This memo describes a search among 11 crystals of three elements for one with a mean nearest-neighbour distance of 3.2855 Å, within 0.0400 Å. Candidates are calculated one by one with PET-OMAD-S in UPET.

The mean atomic mass of each candidate is already known and is listed below.

| candidate | structure | mean atomic mass (u) |
|---|---|---|
| SrCaF4 | R-3m | 34 |
| Al7Pt4Ir | P2/m | 97 |
| Zr3SnO8 | R-3 | 43 |
| BPS4 | I-4 | 28 |
| La2ScTl9 | P-3m1 | 180 |
| In7CuAu4 | P-43m | 138 |
| GePbC2 | P-4m2 | 76 |
| Mg2TiO4 | spinel | 23 |
| MgAgP | half-Heusler | 54 |
| La3YAl8 | P-4m2 | 60 |
| GaIn3P4 | P-4m2 | 67 |

Earlier results for crystals of three elements show that those with a higher mean atomic mass mostly have a larger mean nearest-neighbour distance. This guides the choice of the next candidate.

Starting with GePbC2, the calculation yields a mean nearest-neighbour distance of 2.0748 Å.

To raise the result, the next crystal has a higher mean atomic mass: La2ScTl9, at 180 u. Its calculation gives 3.2689 Å.

The search is therefore complete, with this crystal as the result after two runs.